**Progress report: searching crystals with the zinc-blende structure for a given band gap**

My aim is a crystal among 9 crystals with the zinc-blende structure with a band gap of 2.17 eV, give or take 0.10 eV. I run rSCAN calculations in VASP for one candidate after another. I did not relax the structures in this step. They come from an earlier relaxation with r2SCAN.

The following table lists the known mean atomic mass for each candidate.

```json
[
  {"candidate": "NbSi", "mean atomic mass (u)": 60.5},
  {"candidate": "BeSe", "mean atomic mass (u)": 44.0},
  {"candidate": "MgSe", "mean atomic mass (u)": 51.6},
  {"candidate": "GaAs", "mean atomic mass (u)": 72.3},
  {"candidate": "InSb", "mean atomic mass (u)": 118.3},
  {"candidate": "GeC", "mean atomic mass (u)": 42.3},
  {"candidate": "GaSb", "mean atomic mass (u)": 95.7},
  {"candidate": "SiC", "mean atomic mass (u)": 20.0},
  {"candidate": "GaN", "mean atomic mass (u)": 41.9}
]
```

I used a trend from earlier results for crystals with the zinc-blende structure. Those with a higher mean atomic mass mostly have a smaller band gap. Starting with GaAs, I get 0.91 eV for the band gap. The value is below the target. I therefore chose GaN, with its lower mean atomic mass of 41.9 u, and got 2.18 eV. This crystal is the one that matches the target of 2.17 eV, so the search is complete.